**Search over pressure for a chosen density of MoB2 (P6/mmm)**

A density of 8.007 g/cm³, within 0.020 g/cm³, is targeted for MoB2 (P6/mmm) by varying the pressure. All runs were made in CP2K with LDA. Only a fixed set of settings can be used for the runs, namely 0, 5, 10, 15 and 20 GPa.

At 0 GPa, a value of 7.688 g/cm³ is obtained.

The value so far is too low. Since pressure raises the density, the next run uses 5 GPa, which gives 7.801 g/cm³.

A straight line through the last two runs reaches the target at about 14.1 GPa. The nearest available setting is 15 GPa, which gives 8.013 g/cm³.

The run at 15 GPa gives 8.013 g/cm³, which is within the tolerance. The search is therefore complete after three runs.